At which share of Sc replaced by Pb does the lattice parameter c of Sc2O3 (R-3c) come to 14.3964 Å, within 0.0100 Å? We determine this with PBE in the unnamed plane-wave code. Calculations are possible at 0, 3.57, 6.25 and 25 % and at no intermediate or further settings.

We start at 3.57 % and obtain 14.3719 Å.

The result falls short of the target, but one run alone does not indicate the direction. A second run at 25 % gives 14.6377 Å.

From a linear estimate through the last two runs, the target lies at about 5.5 %. The closest setting we can use is 6.25 %, which gives 14.4033 Å.

The value falls within the tolerance, and the search concludes here.